Search over biaxial strain in the (001) plane for Al2O3 (C2/m). Goal: volume per atom 8.99 Å³ ± 0.03 Å³. Each run uses PBEsol in the unnamed plane-wave code. The available settings are limited to -4.5, -3, -1.5 and 0 %.

First run, at 0 %: 9.42 Å³.

The value is too high. Since stretching a crystal usually gives it more volume, the next setting is -3 %, which gives 9.05 Å³.

Not far enough yet. Continuing in the same direction to -4.5 %: 8.91 Å³.

Settings -4.5 % and -3 % are neighbours, and the target 8.99 Å³ falls between their results. Both lie outside the tolerance, so no setting is accepted. -3 % comes closest, with 9.05 Å³. By linear interpolation the target corresponds to roughly -3.6 %.